Suppose we need a band gap of 6.8 eV, within 0.2 eV, and have 9 crystals of the CdI2 type to choose from. Using HSE06@PBE in GPAW, we calculate the band gap of one candidate after another. Before these calculations, the structures had been relaxed with a different method, PBE+D3(BJ). This table lists the known mean atomic mass of each candidate.

```
candidate	mean atomic mass (u)
HfO2	70
MgI2	93
PtO2	76
MgCl2	32
MgF2	21
BaI2	130
MgBr2	61
SnS2	61
CdI2	122
```

In earlier results for crystals of the CdI2 type, the band gap mostly falls as the mean atomic mass rises, so a higher mean atomic mass points to a smaller band gap. This guides our choice. First comes SnS2: 2.1 eV. That is too low, so the next crystal should have a lower mean atomic mass: MgF2, with 21 u. It gives 9.0 eV. Draw a straight line through the last two results: it reaches the target at a mean atomic mass of about 34 u. Among those left, MgCl2 with 32 u is nearest. Its result is 6.9 eV. This crystal meets the target within the tolerance, and the search ends after three runs.